**Worked example: finding the biaxial strain in the (001) plane at which Al4NiRhIr2 (P4mm) reaches a chosen density of states near the Fermi level**

The task: find the biaxial strain in the (001) plane at which Al4NiRhIr2 (P4mm) has a density of states near the Fermi level of 0.31 states/eV per atom, give or take 0.01 states/eV per atom. Each trial is an r2SCAN+rVV10 calculation run in VASP. The atomic positions and cell shapes were taken from a relaxation with PBE. The available settings are limited to 0, +0.75, +1.5 and +2.25 %.

At 0 %, the first calculation gives 0.39 states/eV per atom. We began at one end of the range and got a value above the target. The search can only continue in one direction now. Trying +0.75 % gives 0.36 states/eV per atom. A straight line through the last two runs reaches the target at about +2.00 %. The nearest available setting is +2.25 %, and it gives 0.29 states/eV per atom. Drawing a straight line through the last two points, we expect the target near +1.82 %. We run the closest setting, +1.5 %, and get 0.31 states/eV per atom. The result falls within the tolerance, so the search is finished after four runs.

The table below lists every run described above, in the order in which it was made.

```
strain (%)  DOS within 0.2 eV of the Fermi level (states/eV per atom)
0                                                                0.39
0.75                                                             0.36
2.25                                                             0.29
1.5                                                              0.31
```